The aim is to find a crystal among 15 crystals of space group P4mm whose maximum zone-centre phonon frequency without LO shift is 618.59 cm⁻¹, accurate to 20.00 cm⁻¹. Candidates are run one at a time with PBEsol in VASP. From previous calculations, the mean nearest-neighbour distance of each candidate is as follows.

| candidate | mean nearest-neighbour distance (Å) |
|---|---|
| BaPd2GeP | 2.69 |
| TiAlCoPt | 2.57 |
| NiCu2Ir | 2.51 |
| TiTaW2 | 2.73 |
| NaTi2BiO6 | 1.96 |
| NbAlPtRu | 2.61 |
| Ca2TiSnO6 | 2.03 |
| Na2Mg2SbP | 2.80 |
| AlGaAu | 2.55 |
| Ti2SiPbO6 | 1.91 |
| CaTiO3 | 1.97 |
| TiCoCu2 | 2.45 |
| MgZnO2 | 2.11 |
| K2Ag2TeSe | 3.00 |
| CaZrO3 | 2.09 |

For crystals of space group P4mm, previous results suggest that the maximum zone-centre phonon frequency without LO shift is usually lower when the mean nearest-neighbour distance is larger. This steers the search.

We start with K2Ag2TeSe, which gives 142.23 cm⁻¹.

Too low, then, so we look for a smaller mean nearest-neighbour distance and pick MgZnO2 (2.11 Å). The result is 613.18 cm⁻¹.

The result meets the target of 618.59 cm⁻¹, so this is the crystal we wanted.